## The pressure at which Ga2B3As2N3 (Cm) reaches a given lattice parameter a

Let us ask at what pressure the lattice parameter a of Ga2B3As2N3 (Cm) equals 9.73 Å, allowing a tolerance of 0.01 Å. The answer comes from calculations with MACE-MPA-0, made in MACE. Only a discrete set of settings can be examined here, namely 0, 2, 4 and 6 GPa.

At 0 GPa, the starting point, the result is 9.80 Å. It helps here to recall that pressure usually shortens the lattice parameters. The value obtained so far is too high, so the next run uses 2 GPa, on the side this indicates, and yields 9.76 Å. The last two runs, joined by a straight line, point to roughly 3.5 GPa. At 4 GPa, the nearest available setting, the result is 9.72 Å. The target of 9.73 Å is thus met within the tolerance, and the search ends.